## Searching crystals that contain tellurium for a given mean nearest-neighbour distance

Our goal is to find, among 13 crystals that contain tellurium, a crystal with a mean nearest-neighbour distance of 3.066 Å, to within 0.030 Å. The mean nearest-neighbour distance is calculated with r2SCAN in VASP, one candidate at a time.

The mean atomic mass is known for each crystal on the list:

| candidate | structure | mean atomic mass (u) |
|---|---|---|
| Ga2TeSe2 | P1 | 85.0 |
| Mg2TeSe | R3m | 63.8 |
| In2TeO2 | I4/mmm | 77.8 |
| Nb3Te5Se | Cm | 110.6 |
| SnPb5TeSe5 | P3m1 | 139.8 |
| Zn4TeSe2S | Cm | 72.4 |
| Sn4TeSeS2 | Pmmm | 93.2 |
| GeSnTe2 | P4/mmm | 111.6 |
| AlGaTeSeS | Cc | 67.1 |
| ZnBeTe2 | P3m1 | 82.4 |
| MgHgTe2 | I-42d | 120.0 |
| Zn6TeS5 | P31m | 56.7 |
| GaBiTeS2 | Imm2 | 94.1 |

Earlier results for crystals that contain tellurium show that those with a higher mean atomic mass mostly have a larger mean nearest-neighbour distance, and we use this to guide the choice.

The first candidate is Zn4TeSe2S, which gives 2.420 Å.

With the value below the target, SnPb5TeSe5 is tried next for its higher mean atomic mass of 139.8 u. The result is 3.076 Å.

This is the one, so we stop the search here.